**Finding the biaxial strain in the (010) plane that gives LaNbO4 (C2/c) the wanted strain normal to the plane**

Using MACE-MPA-0 in MACE, we look for the biaxial strain in the (010) plane at which the strain normal to the plane of LaNbO4 (C2/c) equals 0.9 % to within 0.1 %. Keep in mind that calculations are available only at -1, -0.5, +0.5 and +1 %, so the answer has to be one of these settings.

We start at +1 % and obtain −0.9 %. So far the result is too low. Recall that a crystal that is stretched in a plane usually gets thinner across it. Following that, we try +0.5 % next and obtain −0.4 %. Fitting a straight line to the last two results suggests −0.80 %. Rounding to the nearest available setting, we run −1 % and get 0.9 %. That is close enough to the target of 0.9 %, and the search ends after three runs.